**Finding the share of Nb replaced by Ta that gives Nb3AlCN3 (Pmm2) its target lattice parameter a**

This memo tracks a search: for Nb3AlCN3 (Pmm2), what share of Nb replaced by Ta brings the lattice parameter a to 3.0448 Å within 0.0005 Å? Each run uses r2SCAN in VASP. We can run the calculations at 0, 33.3, 66.7 and 100 % and at no other settings.

The first run, at 66.7 %, gives 3.0359 Å.

This falls short of the target, but from one run the direction is unclear. A run at 33.3 % gives 3.0447 Å.

That is inside the tolerance, so the search stops here after two runs.